# Finding the pressure that gives TaInN2O (C2/m) a target density

The target here is a density of 9.01 g/cm³ for TaInN2O (C2/m), accepted within 0.03 g/cm³. Runs at different values of the pressure are calculated with PET-OMat-S in UPET until one meets it. The set of settings for which runs can be carried out is fixed to 0, 3, 6 and 12 GPa.

Starting at 3 GPa, the calculation returns 9.19 g/cm³. So far the value is too high. It is known that pressure raises the density, and this points to 0 GPa as the next setting. The run there returns 9.03 g/cm³. This result is within the tolerance, so the search ends here.